The task is to find which of 13 crystals of space group Pm-3m has a bulk modulus of 225.7 GPa, to within 7.0 GPa. Calculations with SevenNet-l3i5 in SevenNet 0.13.0 give the bulk modulus of one candidate at a time.

The table below collects the mean nearest-neighbour distance of every candidate, taken from earlier calculations.

```
candidate  mean nearest-neighbour distance (Å)
As                                      2.7268
Zr3HfC4                                 2.3529
Ca3BiN                                  2.6626
VNi3N                                   2.0182
Ca3AsN                                  2.5814
Mg3ZnO4                                 2.1393
Ca3SbN                                  2.6392
MgZn3Se4                                2.7061
La3ZrO                                  2.7523
K3TlCl4                                 3.2210
Mg3ZnS4                                 2.6037
Sc3CuO                                  2.3409
ZrHf3N4                                 2.2774
```

The choice follows a trend from earlier results for crystals of space group Pm-3m: those with a larger mean nearest-neighbour distance mostly have a lower bulk modulus.

For the first candidate, VNi3N, the calculation gives 238.8 GPa. To bring the result down, the next candidate is ZrHf3N4, whose mean nearest-neighbour distance of 2.2774 Å is larger. It gives 258.2 GPa. The result for ZrHf3N4 moves away from the target, against the rule of thumb, so the mean nearest-neighbour distance is not all that matters. The search goes on. To bring the result down, the next candidate is Zr3HfC4, whose mean nearest-neighbour distance of 2.3529 Å is larger. It gives 228.7 GPa. The search therefore ends with this crystal, after three runs.